Candidates among crystals of space group I4mm with a prescribed maximum zone-centre phonon frequency without LO shift

Calculations with PET-OMat-S in UPET, performed for one candidate at a time, were used to find which of 11 crystals of space group I4mm has a maximum zone-centre phonon frequency without LO shift of 682.2 cm⁻¹, within 30.0 cm⁻¹. Earlier calculations provide the mean nearest-neighbour distance for every candidate, as given below.

| candidate | mean nearest-neighbour distance (Å) |
|---|---|
| Hf2NbCN2 | 2.2372 |
| Cu2Au2SnSb | 2.7204 |
| Ti2VSi5Ge | 2.6280 |
| Hf4Mo3C3N4 | 2.1782 |
| Al6CuIrMo | 2.5389 |
| CeBC | 1.7736 |
| In2BSbP2 | 2.3599 |
| GaNiSn | 2.6168 |
| Al6CuRuMo | 2.5318 |
| KNaCoF4 | 2.1475 |
| ZrHfCrN3 | 2.1432 |

Among crystals of space group I4mm, a larger mean nearest-neighbour distance has mostly gone with a lower maximum zone-centre phonon frequency without LO shift in earlier results. The search was guided by this relation.

We began with Hf2NbCN2, whose maximum zone-centre phonon frequency without LO shift comes out as 580.3 cm⁻¹.

Next, KNaCoF4 was chosen for its smaller mean nearest-neighbour distance of 2.1475 Å, since the previous value was too low. It yields 434.3 cm⁻¹.

Against the expected trend, KNaCoF4 moved the result further from the target. Since the mean nearest-neighbour distance does not account for everything, we continued. Being too low, the value calls for a smaller mean nearest-neighbour distance. For CeBC, with 1.7736 Å, the result is 1342.9 cm⁻¹.

Following the linear estimate of about 2.0455 Å for the mean nearest-neighbour distance, the next candidate was ZrHfCrN3 (2.1432 Å), which yields 664.8 cm⁻¹.

Accordingly, this is the crystal being sought, found after four runs.